## Selecting from crystals that contain iron by transverse speed of sound

Among 11 crystals that contain iron, we look for a transverse speed of sound of 2.1 km/s, within 0.1 km/s. The transverse speed of sound of each candidate is calculated in turn, with EAM in LAMMPS.

To guide the search we use the mean atomic mass, already known for each candidate and listed below.

```
candidate           mean atomic mass (u)
FeNiPdPt (R3m)                     104.0
Fe4Ni (I4/m)                        56.4
FeCoPt (Imm2)                      103.3
Fe3CoPt2 (P3m1)                    102.8
FePd (WC type)                      81.1
FeNiPt (P3m1)                      103.2
Fe6CoPt (R-3m)                      73.6
Fe6Co5Pt (Pmmm)                     68.7
FeAuPt2 (P4/mmm)                   160.7
FeAu3 (Cu3Au type)                 161.7
FeCo2Ni (Pmm2)                      58.1
```

Earlier results for crystals that contain iron show that those with a higher mean atomic mass mostly have a lower transverse speed of sound. We use this to guide the choice.

The first candidate is FeNiPt, and its transverse speed of sound comes out as 1.8 km/s.

Since we are below the target, we move to a lower mean atomic mass. The candidate is FePd (81.1 u), and it gives 2.1 km/s.

This crystal is the one we were looking for, since its result lies within the tolerance of the target.